**Identifying a crystal with a specified mean nearest-neighbour distance among crystals of space group P4/mmm that contain fluorine**

This section searches 11 crystals of space group P4/mmm that contain fluorine for a mean nearest-neighbour distance of 2.1762 Å, with a tolerance of 0.0100 Å. The mean nearest-neighbour distance of each candidate is computed in turn with Quantum ESPRESSO 7.5 at the PBEsol level.

The table lists the mean atomic mass of the candidates, which is already available.

| candidate | mean atomic mass (u) |
|---|---|
| Ag2ClF | 68 |
| NaAgF2 | 42 |
| KCoF3 | 31 |
| CuPbPF | 80 |
| InHF2 | 38 |
| Cu2ClF | 45 |
| CuSnPF | 58 |
| SrCdF4 | 46 |
| ScTlF4 | 54 |
| Rb2CaZnF6 | 39 |
| Rb2IF | 79 |

For crystals of space group P4/mmm that contain fluorine, earlier results indicate that the mean nearest-neighbour distance is mostly larger when the mean atomic mass is higher. This rule guided the next choice. The search begins with CuPbPF, which gives 2.2764 Å. The value is above the target, and Rb2IF, with a lower mean atomic mass of 79 u, is tried next. It gives 3.4027 Å. The result for Rb2IF moved away from the target, against the rule of thumb. The mean atomic mass therefore does not determine the result alone. Since the value is too high, the next candidate should have a lower mean atomic mass. KCoF3 (31 u) is chosen and gives 2.1721 Å. This crystal is therefore the one that was looked for.